The question here is at which biaxial strain in the (001) plane the mean nearest-neighbour distance of NiPtGe2 (Pmn2_1) reaches 2.4289 Å, within 0.0004 Å. Calculations with r2SCAN in VASP answer it. Keep in mind that we can only run the calculations at -1, -0.5, 0, +0.5 and +1 %, so the answer has to be one of those settings.

I started at 0 %, which gives 2.4244 Å. The current result is too low, and stretching a crystal usually moves its atoms apart. Putting those two together, the next setting to try was +0.5 %. It gave 2.4265 Å.

The last two points, joined by a straight line, hit the target at about +1.07 %. The nearest setting to that is +1 %, which comes out at 2.4288 Å. That is within the tolerance, so the search stops here.